To find the share of Ni replaced by Ag that brings the lattice parameter a of AlNi (CsCl type) to 2.87 Å (within 0.02 Å), a series of r2SCAN calculations was run in the unnamed plane-wave code. Only the following settings can be checked: 0, 25, 50, 87.5 and 100 %.

At 100 %, the starting point, the result is 3.20 Å. Too high at the extreme setting means every candidate left lies on one side of it. The next run uses 87.5 % and returns 3.15 Å. From the last two points, a linear estimate places the target at about 18 %. The run at 25 %, the closest setting, returns 2.95 Å. Right direction, but short of the target. Going on to 0 % gives 2.86 Å. This lies within tolerance of the target of 2.87 Å, and the search ends after four runs.